The search covers 10 crystals of two elements, with a target elastic constant C13 of 52 GPa and a tolerance of 4 GPa. Calculations are made with PET-OMat-S in UPET, one candidate at a time.

The table below lists the volume per atom of every candidate, as obtained in earlier calculations.

```
candidate	structure	volume per atom (Å³)
MgS	wurtzite	23.08
Cr2Al	I4/mmm	12.86
Tl2Pt	I4/mcm	23.53
Si5Ge	I-4m2	20.89
Ag5Au4	I4/mmm	17.82
Fe3Pd2	I4/mmm	13.46
Fe2Ni3	I4/mmm	11.40
Cu5W	P6_322	12.69
NiRu11	P-6m2	13.58
Nb2Cu3	I4/mmm	14.66
```

In choosing among the candidates, use is made of the observation that, for crystals of two elements, a larger volume per atom mostly goes with a lower elastic constant C13.

For Ag5Au4, the first candidate, the elastic constant C13 comes out as 98 GPa. The result is too high. MgS, whose volume per atom is larger at 23.08 Å³, follows and gives 43 GPa. Too low. A smaller volume per atom is chosen next, that of Si5Ge (20.89 Å³), which yields 53 GPa. This crystal is therefore the one that was sought, and the search ends.